Finding the share of Se replaced by Te that gives Sb4Se3S3 (P2_1/m) a target density

Goal: a density of 5.349 g/cm³ for Sb4Se3S3 (P2_1/m), within 0.010 g/cm³, by varying the share of Se replaced by Te. All runs use MACE-MPA-0+D3(BJ) in MACE. The available settings are 0, 16.7, 66.7, 83.3 and 100 %. Runs at other settings are not possible.

The search starts at 66.7 % with a result of 5.472 g/cm³. The value is too high. With only one run the direction is unknown, so the next run probes 16.7 % and gives 5.351 g/cm³. That is close enough to 5.349 g/cm³, and no further runs are made.